Target: minimum direct gap equal to 1.605 eV within 0.090 eV, among 14 crystals of three elements. Method r2SCAN+rVV10, code VASP 6.6.1, one candidate per run.

The table lists the candidates and their mean atomic mass, which is known in advance.

| candidate | mean atomic mass (u) |
|---|---|
| CdSnO2 (P4/nmm) | 65.8 |
| Mo2Se3S (P3m1) | 76.8 |
| Ba2SO (P4/mmm) | 80.7 |
| TiCoSb (half-Heusler) | 76.2 |
| Mo4TeS7 (R3m) | 61.3 |
| Ga2InAs3 (P3m1) | 79.8 |
| LaNbO4 (P-4m2) | 49.3 |
| Ga2TeSe (P3m1) | 86.5 |
| IrTe6Cl3 (R-3c) | 106.4 |
| Si7GeC8 (P3m1) | 22.8 |
| SnSeS (Pm) | 76.6 |
| Y2Ge2O5 (P-3m1) | 44.8 |
| CdSn5S6 (Pm) | 74.9 |
| AlPS4 (I-4) | 31.0 |

Among crystals of three elements, a higher mean atomic mass has mostly gone with a smaller minimum direct gap in earlier results, so the search uses that.

The calculated minimum direct gap of Mo2Se3S, the first candidate, is 1.206 eV. That is below target. Next is CdSnO2, with a lower mean atomic mass of 65.8 u. Result: 1.307 eV. A linear estimate through the last two runs gives about 33.3 u in mean atomic mass. The closest candidate not yet run is AlPS4, at 31.0 u. It gives 2.991 eV. Fitting a line through the last two results gives a mean atomic mass of roughly 59.6 u. Of the remaining crystals, Mo4TeS7 comes closest with 61.3 u, and gives 1.636 eV. This crystal meets the target within the tolerance. Total: four runs.